Which of 9 crystals of three elements has a refractive index of 1.79, within 0.02? The refractive index is calculated for one candidate at a time with r2SCAN+D3(BJ) in the unnamed code. Before these calculations, the crystal structures had been relaxed with r2SCAN. The minimum direct gap of each candidate is known from earlier calculations and is listed in the table below.

```
candidate  structure  minimum direct gap (eV)
ZnGeO3           R3c                     2.46
YScO3             Cm                     4.39
ZrHfO4            Pc                     4.39
InAlN2            Cm                     1.62
ThTi2O6         C2/m                     3.70
Rb3NbO8        I-42m                     3.48
ZnGeO3           R-3                     3.36
LaNbS4        I4_1/a                     1.58
Al3GaO6          R-3                     5.81
```

The choice of candidates is guided by a trend seen in earlier results for crystals of three elements: where the minimum direct gap is larger, the refractive index is mostly lower.

The first run is for LaNbS4 and gives 2.76. The value is too high, so the search turns to a larger minimum direct gap: Al3GaO6, at 5.81 eV, gives 1.78. That is within the tolerance, so this is the crystal the search was meant to find.